At which pressure does the electron–phonon coupling constant of In2Au (antifluorite) come to 0.37, within 0.01? This is determined below with PBEsol in ABINIT. The settings considered here are restricted to 0, 2, 4 and 8 GPa.

An initial run is made at 0 GPa and results in 0.40.

Since the result at the outermost setting already exceeded the target, only settings on one side were left. The calculation was then repeated with 4 GPa, which gave 0.35.

From a straight line through the two most recent results, the target is expected at about 2.4 GPa. The run is made at 2 GPa, the nearest available setting, and gives 0.37.

This lies within the tolerance, and the search was concluded after three runs.